**Determination of the biaxial strain in the (100) plane at which Si2GeO6 (C222) attains a target band gap**

For Si2GeO6 (C222), the biaxial strain in the (100) plane giving a band gap of 4.022 eV, with a tolerance of 0.020 eV, was searched for. The calculations were carried out at the PBEsol level using GPAW. The accessible settings are restricted to -3, -1.5, 0, +1.5 and +3 %, and no runs are possible at any other value.

The starting point was 0 %, for which 4.410 eV was found. With the value above the target and only one run available, a second point was required. At +3 %, 4.019 eV was obtained. The target of 4.022 eV is thus met within the tolerance, and the search is ended after two runs. An exact value of 4.022 eV would, by interpolation between the runs, correspond to about +2.98 %.